This section searches 8 crystals of space group C2/m that contain phosphorus for a minimum direct gap of 1.01 eV within 0.10 eV. Each candidate is calculated in turn with PBEsol in the unnamed plane-wave code. The following table shows the volume per atom of each candidate, taken from earlier calculations.

| candidate | volume per atom (Å³) |
|---|---|
| SrCaZn4P4 | 19.21 |
| SrCaCd4P4 | 22.40 |
| Na2PS3 | 22.49 |
| Ru3OsP8 | 14.35 |
| MgP2O6 | 11.50 |
| Bi4PIO4 | 19.29 |
| BaSnP2O8 | 14.12 |
| Y4PIO4 | 17.79 |

The choice follows a trend from earlier results for crystals of space group C2/m that contain phosphorus: where the volume per atom is larger, the minimum direct gap is mostly smaller.

We calculate MgP2O6 first and obtain 5.23 eV. To bring the result down, we take a crystal with a larger volume per atom, namely Bi4PIO4 at 19.29 Å³. Its result is 0.26 eV. The last two results, joined by a straight line, point to a volume per atom of about 18.11 Å³. Among the candidates left, Y4PIO4 with 17.79 Å³ is nearest, and its result is 0.65 eV. The result is too low. A smaller volume per atom points to Ru3OsP8, with 14.35 Å³, and the calculation gives 1.03 eV. The value lies within the tolerance, so this is the crystal in question and no further candidates need checking.